# Screening crystals that contain aluminium for a given bulk modulus

Among 9 crystals that contain aluminium, we look for one whose bulk modulus is 190.3 GPa, to within 4.0 GPa. Each candidate is calculated separately with SevenNet-l3i5, using SevenNet.

The following table gives the formation energy for each candidate, as obtained in earlier calculations.

| candidate | formation energy (eV/atom) |
|---|---|
| AlInCu2O4 (C2/m) | -1.56 |
| Al8Ni5Cu2Ir (Cmmm) | -0.60 |
| ScTa2AlO8 (P2) | -3.03 |
| Al3BAs2P2 (Pmm2) | -0.35 |
| Al2GaInSb4 (R3m) | -0.14 |
| Al6PN5 (Cm) | -1.13 |
| Al3InAs3P (Amm2) | -0.45 |
| GaAlP2 (P4/mmm) | -0.22 |
| Lu2AlGaO6 (Cm) | -2.91 |

For crystals that contain aluminium, earlier results suggest a simple trend: the formation energy and the bulk modulus tend to move in opposite directions, so a higher formation energy mostly means a lower bulk modulus. We let this trend guide the search. The calculation for GaAlP2 comes first and gives 93.4 GPa. Since the value is too low, the next candidate should have a lower formation energy. We take Lu2AlGaO6, with -2.91 eV/atom, which gives 115.8 GPa. That lies below the target, so we look for a lower formation energy. The choice is ScTa2AlO8, whose formation energy is -3.03 eV/atom, and the result is 192.5 GPa. With this, the target of 190.3 GPa is met, and the search among the crystals ends.